**Finding one of the crystals that contain mercury with the wanted longitudinal speed of sound**

Which of 14 crystals that contain mercury has a longitudinal speed of sound of 3.97 km/s, within 0.04 km/s? To answer this, we calculated the longitudinal speed of sound of the candidates one at a time, with Stillinger-Weber in LAMMPS 22 Jul 2025. We started from the known mean atomic mass of all candidates, given in the table below.

| candidate | structure | mean atomic mass (u) |
|---|---|---|
| Zn2Hg2SeS3 | Pmm2 | 88 |
| ZnHg2Te3 | P3m1 | 142 |
| Zn3HgTe2Se2 | Pmm2 | 101 |
| ZnCd2Hg3Te6 | Cm | 138 |
| Hg3TeSe2 | P6_3mc | 148 |
| Cd2Hg2Te2SeS | Pmm2 | 124 |
| Zn2Hg2Te3S | Pm | 118 |
| Cd2Hg2Te3Se | R3m | 136 |
| ZnCd2Hg2S5 | Cm | 85 |
| ZnHg2Te3 | I2_12_12_1 | 142 |
| ZnCd2HgTe4 | P-4m2 | 125 |
| Hg2SeS | Cc | 128 |
| Zn2Cd3HgTe6 | Cm | 120 |
| Hg2SeS | R3m | 128 |

The selection was guided by the trend seen earlier for crystals that contain mercury, in which a higher mean atomic mass mostly comes with a lower longitudinal speed of sound.

The search opened with Zn2Hg2Te3S, which gave 3.38 km/s. With the value below the target, we moved to Zn2Hg2SeS3, whose mean atomic mass of 88 u is lower, and found 3.98 km/s. With this result the sought crystal had been found, and no further candidates were examined.